The task is to find the biaxial strain in the (11-20) plane at which In3BiO6 (R3) has a volume per atom of 14.4 Å³, within 0.1 Å³. Calculations with MACE-MPA-0 in MACE provide the answer. You can run the calculation only at -2, -1, 0, +1 and +2 %.

Run one uses +1 % and returns 14.2 Å³. So far the result is too low. We know that stretching a crystal usually gives it more volume. This tells us which side to search, and the next run uses +2 %, which gives 14.4 Å³. That meets the target within the tolerance. The search ends here, after two runs.